### Matching a chosen maximum gap near the Fermi level among point defects in crystals that contain silicon: a worked exercise

Our target is a maximum gap near the Fermi level of 2.54 eV, with a tolerance of 0.09 eV. The candidates are 10 point defects in crystals that contain silicon. We compute their maximum gaps near the Fermi level one by one with r2SCAN in VASP. Before starting, we collect the change in volume per atom of each candidate. These results come from earlier calculations and appear in the table below.

```
candidate,crystal structure,defect,change in volume (%)
SiN2,Pa-3,"Sb-doped, cell of 24 atoms",7.6
SiC,zinc blende,"S-doped, cell of 54 atoms",1.7
Si3N4,Fd-3m,16.7% Sb,11.8
CdSiP2,I-42d,"Sb-doped, cell of 32 atoms",3.1
SiGe2,I-4m2,25% Sb,10.1
Os2Si3,Pbcn,"Ge-doped, cell of 40 atoms",0.4
Si5SnN8,Pm,4.17% O,1.1
Si5Ge3,Pm,"Sb-doped, cell of 32 atoms",1.4
Sr2SiCN4,C2/m,"Sb-doped, cell of 32 atoms",0.8
SiO2,rutile,25% Na,21.9
```

Among point defects in crystals that contain silicon, a larger change in volume per atom mostly goes with a larger maximum gap near the Fermi level. This is known from earlier results. It helps us choose the next candidate.

The first candidate is Sb-doped Sr2SiCN4. Its maximum gap near the Fermi level comes out as 1.07 eV.

We are below the target. We therefore move to a larger change in volume per atom. The candidate SiGe2 with 25% Sb has 10.1 % and gives 0.65 eV.

For SiGe2 with 25% Sb, the value went the wrong way. So the change in volume per atom does not fully determine the outcome. The search goes on. We are below the target. We therefore move to a larger change in volume per atom. The candidate SiO2 with 25% Na has 21.9 % and gives 4.10 eV.

That value is too high. A smaller change in volume per atom should help, so we try Si3N4 with 16.7% Sb (11.8 %). The result is 2.53 eV.

This lies within the tolerance. The search therefore stops at this crystal.